The aim of this search is to find the pressure at which the lattice parameter a of La2AlRuO6 (P4/mmm) reaches 3.860 Å, within 0.002 Å. The question is answered with PET-MAD-S 1.6 calculations in UPET. For this question, the available settings are 0, 1.5, 3 and 6 GPa. Runs at any setting in between cannot be made.

At 6 GPa, the first run gives a value of 3.833 Å.

Pressure usually shortens the lattice parameters, as is known from physics. With the current value too low, this fixes the side on which the next setting lies, and 1.5 GPa was therefore run. Its result was 3.861 Å.

This result lies close enough to the target, so no further runs are needed.